At which pressure does the volume per atom of RbI (rock salt) come to 42.6 Å³, within 0.5 Å³? Calculations with rSCAN in GPAW 26.7.0 are used to answer this. The available settings were limited to 0, 1.5, 3 and 4.5 GPa.

The search begins at 0 GPa, with a result of 50.8 Å³. With the value too high, the choice of the next setting follows from the fact that pressure lowers the volume per atom. It is 3 GPa, with a result of 42.5 Å³.

This meets the target of 42.6 Å³: at 3 GPa, the value is 42.5 Å³, after two runs. Exactly 42.6 Å³ would, by interpolation between the runs, correspond to about 2.96 GPa.